This search targets a band gap of 3.68 eV (within 0.20 eV) among 11 crystals that contain tin. I calculate candidates one by one with HSE06 in the unnamed plane-wave code. For the crystal structures, I relied on a prior relaxation performed with PBEsol. Each candidate's mean atomic mass is known in advance, as listed in the following table.

| candidate | mean atomic mass (u) |
|---|---|
| Ba2CaSn3O9 (Cmmm) | 54 |
| Sn2Pb6Se5S3 (Pm) | 123 |
| FeSn (P6/mmm) | 87 |
| Mn3Sn (P6_3/mmc) | 71 |
| MnCo2Sn3 (Imma) | 88 |
| Ba3ZrSn2O9 (P-3m1) | 59 |
| SnSe4C (C2/m) | 74 |
| MgZnSn2O6 (R3) | 42 |
| HfTiSiSnO8 (I-4m2) | 42 |
| NaLaSn2O6 (P4/mmm) | 50 |
| ZnCdSn2O6 (R3) | 51 |

I guide the selection by a trend seen in earlier results for crystals that contain tin: a higher mean atomic mass mostly comes with a smaller band gap. The first candidate is Ba2CaSn3O9, for which I obtain 2.88 eV. With the result below the target, I move to MgZnSn2O6, whose mean atomic mass of 42 u is lower. The calculation gives 3.78 eV. I therefore take this crystal as the one I was looking for, since its result meets the target within the tolerance. In total I made two runs.